The question is simple to state: what strain along [100] under uniaxial stress gives Sr2TaAlO6 (P4/mmm) a uniaxial stress of 1.584 GPa, to within 0.300 GPa? Calculations with PBEsol in Quantum ESPRESSO provide the answer. I can only run the calculation at the following settings: -1, -0.5, +0.5 and +1 %.

The first run, at −1 %, gives −3.561 GPa. My result is too low at this point. Since more stretching needs more tensile stress, the next setting should be +0.5 %. It gives 1.653 GPa. With this I have reached 1.584 GPa within the tolerance, after two runs in all. An interpolation between the runs suggests that exactly 1.584 GPa corresponds to about +0.480 %.